# Estimated Vickers hardness of crystals of space group P-4m2: search for a target value

To find which of 10 crystals of space group P-4m2 has an estimated Vickers hardness of 6.23 GPa within 0.30 GPa, candidates are calculated singly with PET-MAD-S 1.6 in UPET.

Earlier calculations give the bulk modulus for every candidate, as listed below.

```
candidate    bulk modulus (GPa)
GaAlSb2                   49.95
GaAlAs2                   66.58
Al2In4Sb4PN               57.51
In4Sb3P                   47.55
GeSn2C                    79.78
GaInN2                   160.50
GaAlN2                   198.25
Ga2SbP                    60.86
Ga3AlAs4                  64.66
GaAlP2                    79.47
```

The choice among crystals of space group P-4m2 is guided by earlier results. Within crystals of space group P-4m2, a higher bulk modulus mostly comes with a higher estimated Vickers hardness.

1. For GaAlP2, the first candidate, the estimated Vickers hardness comes out as 7.28 GPa.
2. Since the value is above the target, GaAlAs2 is chosen for its lower bulk modulus of 66.58 GPa. Its result is 6.03 GPa.

This crystal satisfies the target, and no further candidates are needed.